## Finding the strain along [110] under uniaxial stress that gives MoSi2 (I4/mmm) its wanted density

We ask at which strain along [110] under uniaxial stress the density of MoSi2 (I4/mmm) reaches 6.26 g/cm³, within 0.01 g/cm³, and answer this with calculations using PBEsol in SIESTA 5.4.2. Runs are available at -0.8, 0, +0.8 and +1.6 % and at no other settings.

A first run at 0 % returns 6.33 g/cm³. The search now has a value that is too high. Because stretching a crystal usually lowers its density, it turns to +0.8 %, and this run produces 6.30 g/cm³. The linear estimate from the last two runs points to about +1.87 %. We run the nearest available setting, +1.6 %, and obtain 6.26 g/cm³. This is within the tolerance of the target value, so the search ends.